Sought: a crystal among 10 crystals of space group I4/mmm with a maximum atomic spin moment of 2.898 μB, to within 0.080 μB. Calculations use LAK in VASP 6.6.1, one candidate after another. The calculations start from structures already relaxed with PBE. Each candidate's density of states near the Fermi level is known from earlier calculations and appears in the following table.

| candidate | DOS within 0.2 eV of the Fermi level (states/eV per atom) |
|---|---|
| TiAl2Co2 | 0.74 |
| Al2Co2Ag | 0.53 |
| NdNi2Ge2 | 0.85 |
| MnPt4 | 0.94 |
| MnNi4 | 0.75 |
| Al2Co2Cu | 0.53 |
| VPd3 | 0.78 |
| CsNi2Se2 | 0.61 |
| BaCrSb2 | 0.64 |
| MnFe4 | 0.63 |

The choice rests on earlier results for crystals of space group I4/mmm, in which a higher density of states near the Fermi level mostly comes with a larger maximum atomic spin moment.

Calculated first, CsNi2Se2 gives a maximum atomic spin moment of 1.080 μB. The value falls short, so the next candidate has a higher density of states near the Fermi level: VPd3 (0.78 states/eV per atom), giving 1.662 μB. That lies below the target. Choosing a higher density of states near the Fermi level leads to MnPt4, at 0.94 states/eV per atom, which gives 4.001 μB. A linear estimate puts the target near a density of states near the Fermi level of 0.86 states/eV per atom, so NdNi2Ge2, the nearest remaining at 0.85 states/eV per atom, comes next. The result is 2.882 μB. This crystal meets the target within the tolerance, which ends the search.